We have 11 crystals of space group Cm to choose from. We want one with a refractive index of 2.963, give or take 0.050. Each candidate is calculated in turn with PBEsol in VASP.

The table below lists the band gap for every candidate, taken from earlier calculations.

```
candidate  band gap (eV)
Ba2CuAgO3           1.59
Sc2TiSnO7           4.08
Y2Tl2TeS3           1.34
Al4As3P             1.61
As2PN5              1.89
NaPTeH2O3           2.85
ScGaB2N4            1.97
KPH2SO3             4.63
Mg2SiSnO6           2.12
KNO2                2.43
Be5HgTe6            1.56
```

We can lean on earlier results for crystals of space group Cm. In those, crystals with a larger band gap mostly had a lower refractive index. The choice follows this trend.

We start with Sc2TiSnO7. The result is 2.052. This is too low, so we go to a crystal with a smaller band gap. That is KNO2, with 2.43 eV. Its result is 1.450. The rule of thumb fails for KNO2. Its result is further from the target. Other things matter besides the band gap. We go on. We are below the target. So we look for a smaller band gap. Y2Tl2TeS3, at 1.34 eV, gives 2.970. The search is over after three runs: this crystal is the one we were looking for.